Search for a target electron affinity among films that contain gallium

Calculations with PBEsol in GPAW are used to find, among 15 films that contain gallium, one whose electron affinity equals 4.415 eV within 0.040 eV. One candidate is calculated at a time. All calculations start from structures previously relaxed with LDA. The table below lists, for each candidate, the band gap obtained in earlier calculations.

```
candidate	crystal structure	film	band gap (eV)
GaSb(110)	zinc blende	17.1 Å	0.476
LiGaO2(11-20)	R-3m	8.7 Å	2.756
GaInSb2(11-20)	R3m	4.4 Å	1.123
Ga2SbP(11-20)	R3m	8.1 Å	0.869
GaInSbAs(11-20)	P3m1	8.5 Å	1.015
GaCu2BSe4(100)	I-4	13.3 Å	0.281
GaCuO2(10-10)	P6_3/mmc	12.7 Å	0.831
GaInN2(11-20)	P3m1	6.6 Å	0.994
Al3GaSbAs3(010)	Cm	10.2 Å	0.570
Al2GaP3(11-20)	P3m1	9.6 Å	0.901
GaAlP2(11-20)	P3m1	11.5 Å	1.477
Ga3AlAs4(010)	Cm	4.0 Å	1.857
GaInAsN(11-20)	R3m	7.1 Å	0.225
GaTlSe2(100)	I4/mcm	15.6 Å	0.421
Ga2AsP(11-20)	R3m	9.7 Å	0.720
```

In earlier results for films that contain gallium, the electron affinity was mostly smaller when the band gap was larger. This tendency is used to select among the candidates.

1. For GaAlP2(11-20), the first crystal calculated, the electron affinity is 4.103 eV.
2. This result is too low. A crystal with a smaller band gap is therefore next. This is GaInSbAs(11-20), with a band gap of 1.015 eV. It gives 3.878 eV.
3. The result for GaInSbAs(11-20) moved away from the target, contrary to the rule of thumb. The band gap therefore does not determine the outcome alone. Since the result is below target, GaCu2BSe4(100) is chosen for its smaller band gap of 0.281 eV. It gives 4.683 eV.
4. On a straight line through the last two points, the target corresponds to a band gap of approximately 0.525 eV. The nearest remaining crystal, Al3GaSbAs3(010) (0.570 eV), gives 4.524 eV.
5. A straight line through the last two results puts the target at a band gap of about 0.768 eV. Of the remaining candidates, Ga2AsP(11-20) comes nearest (0.720 eV) and gives 4.393 eV.

The result is close enough to 4.415 eV, so this is the crystal that was looked for. The search took five runs.